# Number of layers and the band gap of Ge2SeS (P2_1/m)

Using LDA in GPAW, I searched for the number of layers at which Ge2SeS (P2_1/m) has a band gap of 0.999 eV, within 0.010 eV. Before the calculations, the crystal structures had been relaxed with rev-vdW-DF2. My runs can be set up at 1, 2, 3 and 4 layers and nowhere else.

My first run was at 1 layer, and the result is 1.223 eV.

The first run was at an extreme setting and gave a value that was too high. Only settings on one side of it remain, so I continued with 2 layers, which gives 1.048 eV.

Not yet far enough, though in the right direction. At 3 layers the result is 1.041 eV.

The change went the right way but fell short. Going further, to 4 layers, gives 0.999 eV.

The result meets the target of 0.999 eV within the tolerance, so the search ends after four runs.